For SbSI (Pnma), the strain along [010] under uniaxial stress is sought that gives a band gap of 1.769 eV, with a tolerance of 0.005 eV. All runs use r2SCAN+rVV10 in VASP. Calculations can be carried out at the following settings only: -1.2, 0, +1.2 and +2.4 %.

An initial run at -1.2 % returns 1.875 eV.

The first run used an end setting of the range and its result was too high, so only settings on one side remain. The next is +1.2 %, which gives 1.848 eV.

The step went in the right direction but not far enough, so the next run is at +2.4 %, further on. It gives 1.771 eV.

That lies within the tolerance, and no further runs are needed.